At which share of Pt replaced by Cu does the lattice parameter a of PtSi (Pnma) reach 5.48 Å, within 0.01 Å? Calculations with r2SCAN in the unnamed plane-wave code answer this. Runs could be performed at 0, 6.25, 12.5 and 25 % and at no other settings.

To begin with, a run at 6.25 % gives 5.59 Å. Too high as it stands, the result leaves the direction open, so the next run is placed at 12.5 %. It gives 5.56 Å. Drawing a straight line through the last two results puts the target near 29.2 %, so the next run is at 25 %, the closest setting available. It gives 5.49 Å. The result falls within the tolerance, which concluded the search.